Which of 14 crystals that contain silicon has a mean nearest-neighbour distance of 2.6165 Å within 0.0300 Å? To answer this, candidates were calculated one after another using PET-OMat-S as implemented in UPET. The following table gives the known mean atomic mass for every candidate.

```
candidate             mean atomic mass (u)
Gd2Fe3Ru3Si4 (P2/m)                   74.8
PdWSi (half-Heusler)                 106.1
FeAuSi2 (Pmn2_1)                      77.2
Ir3Ru2Si10 (I4/mmm)                   70.6
TaPtSi2 (Pmn2_1)                     108.0
HfSi5N8 (Pm)                          30.8
HfSiC2 (P6_3mc)                       57.6
ScNbSi2 (Pmc2_1)                      48.5
ZrNbSi4 (F222)                        49.4
Ti2V2Si3Ge (Pm)                       44.3
NbSi5C6 (P3m1)                        25.4
HfCo2Si (P4/mmm)                      81.1
WSiGe (Cm)                            94.9
NbWSiC (Pmm2)                         79.2
```

The choice of the next candidate draws on earlier results for crystals that contain silicon, in which a higher mean atomic mass was mostly accompanied by a larger mean nearest-neighbour distance.

For Ir3Ru2Si10, taken first, the result is 2.4630 Å. As the result falls short of the target, we turned to HfCo2Si, whose mean atomic mass is higher (81.1 u). The calculated value is 2.4869 Å. The value lies below the target. The next candidate, WSiGe, has a higher mean atomic mass of 94.9 u and yields 2.6291 Å. This crystal meets the requirement, and no further candidates were examined.